**Choice of the biaxial strain in the (0001) plane for a given minimum direct gap of CuHClF (R3m)**

The aim is to find the biaxial strain in the (0001) plane at which CuHClF (R3m) has a minimum direct gap of 1.495 eV, to within 0.005 eV. Calculations use r2SCAN+D4 in the unnamed plane-wave code. Calculations can be done at -1, 0, +1 and +2 % only.

A first calculation at 0 % yields 1.464 eV.
The value is too low, and the direction is not yet known. A run at +2 % gives 1.390 eV.
Drawing a straight line through the last two results gives about -0.8 %. At -1 %, the nearest setting, the result is 1.496 eV.
This is within the tolerance, so the search ends.